We search for the biaxial strain in the (100) plane that brings the minimum direct gap of SrZrAl6O12 (C2) to 3.67 eV within 0.02 eV, using PBE in GPAW 26.7.0. Runs are available at -3, -2, -1 and 0 % and at no other setting.

Our first run uses 0 % and returns 3.30 eV.

With the first run at an end setting already too low, the search continues in the one direction left open. It tries −1 % and obtains 3.44 eV.

Drawing a straight line through the last two results places the target near −2.6 %. We take −3 %, the nearest setting we can use, and obtain 3.68 eV.

That meets the target of 3.67 eV within the tolerance, and the search stops after three runs.